This part of the report searches 13 crystals of space group C2/m that contain iridium for one with a Young's modulus of 404.88 GPa, within 10.00 GPa, and the Young's modulus of each candidate is calculated in turn with PET-OMat-S in UPET.

From earlier calculations, the formation energy is available for every candidate, as shown in the following table.

```
candidate   formation energy (eV/atom)
Zr4CoIr7                       -0.6690
Mn2CoIr                        -0.0345
NiIr7                           0.0186
TaIr5                          -0.3633
Co2PtIr                         0.0166
Hf4CoIr7                       -0.6541
Al4Cu5Ir                       -0.2341
CoNi2IrSi8                     -0.4187
PdIr4                           0.0537
Co2IrRu                         0.1003
CoIr2Ru3                        0.0610
Ti4CoIr7                       -0.4109
Co4Ir                           0.0395
```

Earlier results for crystals of space group C2/m that contain iridium show that those with a higher formation energy mostly also have a higher Young's modulus, and this trend was used to guide the choice of candidates.

The first calculation was done for Ti4CoIr7, and the result is 270.12 GPa. As this is too low, a crystal with a higher formation energy was needed, so Mn2CoIr (formation energy of -0.0345 eV/atom) came next and gave 279.10 GPa. The value is below the target, so the search moves to a candidate with a higher formation energy. This is CoIr2Ru3, whose formation energy is 0.0610 eV/atom, and it gives 452.22 GPa. According to a straight line through the last two results, a formation energy of about 0.0349 eV/atom should meet the target. The closest of the remaining crystals is Co4Ir, with 0.0395 eV/atom, which gives 249.86 GPa. The result is too low, which points to a higher formation energy. The next candidate is therefore PdIr4, with a formation energy of 0.0537 eV/atom, and it gives 400.37 GPa. This value is sufficiently close to the target, so this crystal is the one the search was aiming for.